We want to know the strain along [001] under uniaxial stress for which the mean nearest-neighbour distance of Al3BSb4 (P-43m) comes to 2.4892 Å within 0.0004 Å. Calculations with PBE, carried out in the unnamed code, will tell us. Keep in mind that runs are available only at -3, -2, -1 and 0 %, so the answer has to be one of these values.

A first run at -2 % gives a value of 2.4838 Å.

Our current result is too low, and we know that stretching a crystal usually moves its atoms apart. This tells us which side of the range to search, and the next run, with 0 %, gives 2.4892 Å. The value 2.4892 Å at 0 % meets the target, so we stop here, having made two runs.